Which of 10 crystals of space group P3m1 that contain selenium has a density of 5.442 g/cm³, within 0.080 g/cm³? Candidates were calculated one at a time using PBE in VASP 6.6.1. Known values of the mean atomic mass for the candidates are tabulated below.

| candidate | mean atomic mass (u) |
|---|---|
| In2PtSe5 | 102.4 |
| Ga2SeS3 | 52.4 |
| NbSnSe4 | 87.9 |
| Sn4AsSe | 104.8 |
| Zn3Se2S | 64.4 |
| ZrHfSe3 | 101.3 |
| Nb2PtSe5 | 97.0 |
| Cd3SeS2 | 80.1 |
| ZnSe7 | 77.3 |
| GaAsSe3 | 76.3 |

Among crystals of space group P3m1 that contain selenium, earlier data showed mean atomic mass and density mostly rising together: a higher mean atomic mass usually meant a higher density. Candidates were picked accordingly.

Zn3Se2S was calculated first. Its density came out at 4.756 g/cm³. The value was below the target. ZnSe7 followed, with a higher mean atomic mass of 77.3 u, and yielded 5.151 g/cm³. A straight line through the last two results put the target at a mean atomic mass of about 86.8 u. Of the remaining candidates, NbSnSe4 came nearest (87.9 u) and gave 5.314 g/cm³. The last two results, joined by a straight line, indicated a mean atomic mass of roughly 96.2 u. The next candidate was Nb2PtSe5 (97.0 u), giving 6.687 g/cm³. The search was closed after four runs with no crystal found. The guiding rule and the results placed the required mean atomic mass between 87.9 u and 97.0 u. No remaining candidate had a mean atomic mass in that interval. The nearest value recorded was 5.314 g/cm³, for NbSnSe4.